This section looks for a crystal among 12 chlorine-doped crystals that contain sulfur whose substitution energy is -0.765 eV, give or take 0.070 eV. Candidates are calculated one by one with rVV10 in the unnamed plane-wave code. Each candidate's distance to the site's neighbours has been calculated before, and the values are gathered here.

```
candidate    crystal structure                      defect  mean distance to neighbours (Å)
NbS2                  P6_3/mmc  Cl-doped, cell of 24 atoms                           2.6198
PdS2                      Pbca  Cl-doped, cell of 24 atoms                           2.5874
NbSn2S6                  P-3m1  Cl-doped, cell of 36 atoms                           2.7682
Pt2Sn3S10                 C2/m  Cl-doped, cell of 45 atoms                           2.8009
Zr2Hf3Se7S3               P3m1  Cl-doped, cell of 45 atoms                           2.7554
MoSeS                    P-6m2  Cl-doped, cell of 24 atoms                           2.5261
TaS2                  P6_3/mmc  Cl-doped, cell of 24 atoms                           2.6250
TaWMo2S8                  Pmm2  Cl-doped, cell of 24 atoms                           2.5305
Hf4TaTe4S6               P-3m1  Cl-doped, cell of 60 atoms                           2.6753
W3MoS8                   P-6m2  Cl-doped, cell of 36 atoms                           2.5623
TaSn2Se4S2                P3m1  Cl-doped, cell of 36 atoms                           2.8556
Cd2SeS                  P4/nmm  Cl-doped, cell of 32 atoms                           2.9236
```

The choice is guided by earlier results for chlorine-doped crystals that contain sulfur: those whose distance to the site's neighbours is larger mostly have a substitution energy that is lower.

1. Starting with Cl-doped NbSn2S6, the calculation gives -0.330 eV.
2. Too high, so a larger distance to the site's neighbours is called for. The next choice is Cl-doped TaSn2Se4S2, at 2.8556 Å, and it yields -0.760 eV.

The result of -0.760 eV for Cl-doped TaSn2Se4S2 is close enough to -0.765 eV, so we stop here after two runs.